The task was to find the strain along [100] under uniaxial stress that brought the volume per atom of Zr4TaC5 (I4/mmm) to 12.233 Å³, within 0.010 Å³. Each run was a PBEsol calculation done in VASP 6.6.1. We restricted ourselves to -1.6, -0.8, 0, +0.8 and +1.6 %, because no calculations could be carried out at any other setting.

As a starting point we chose 0 %. The result was 12.343 Å³. At this point the value was too high. We knew that stretching a crystal usually gives it more volume, so we chose -0.8 % as the next setting, on the side that this pointed to. It gave 12.287 Å³. From the last two points, a straight line gave about -1.57 % for the target. The nearest available setting was -1.6 %. It gave 12.233 Å³. That was close enough, and the search ended here.